The goal is a maximum zone-centre phonon frequency without LO shift of 71.18 cm⁻¹ for CsBr (CsCl type), within 2.00 cm⁻¹. We change the pressure and calculate the maximum zone-centre phonon frequency without LO shift with PET-MAD-S 1.6, using UPET. Pick the setting from this list: 0, 1.5, 3 and 6 GPa. Other values cannot be run.

We start at 6 GPa. The result is 120.03 cm⁻¹. The first setting was at the edge of the range. Its result is too high. The remaining settings all lie on one side of it. Next comes 1.5 GPa, which gives 88.22 cm⁻¹.

A straight line through the last two runs reaches the target at about -0.9 GPa. The nearest available setting is 0 GPa. It gives 70.48 cm⁻¹. This lies within the tolerance. The search took three runs.